Which of 12 crystals of four elements has a bulk modulus of 43 GPa, within 2 GPa, is determined by calculating the bulk modulus for one candidate at a time with r2SCAN in GPAW.

The table below lists the mean nearest-neighbour distance of each candidate, taken from earlier calculations.

| candidate | structure | mean nearest-neighbour distance (Å) |
|---|---|---|
| AlGaSbP | Pmm2 | 2.471 |
| ZnCu2SiS4 | I-4 | 2.213 |
| Rb2NaYCl6 | Fm-3m | 2.850 |
| MgCdHgTe3 | P3m1 | 2.819 |
| Ga3InAsP3 | P3m1 | 2.409 |
| GaAgHg2Te4 | I-4 | 2.712 |
| Ga2InSb2As | I-4m2 | 2.613 |
| ZnCdSeS | P3m1 | 2.449 |
| Ga3InSb3As | P3m1 | 2.610 |
| Al3GaSb2As2 | Pm | 2.517 |
| Cd4TeSeS2 | P3m1 | 2.605 |
| AlGa2SbAs2 | P3m1 | 2.490 |

Earlier results for crystals of four elements show that those with a larger mean nearest-neighbour distance mostly have a lower bulk modulus. For crystals of four elements, this is used to guide the choice.

A value of 69 GPa is calculated for the first candidate, AlGaSbP.

As the last value lies above the target, GaAgHg2Te4, with a larger mean nearest-neighbour distance of 2.712 Å, follows. It yields 43 GPa.

This result is close enough to 43 GPa, and the crystal is taken as the one sought. In total, two runs were made.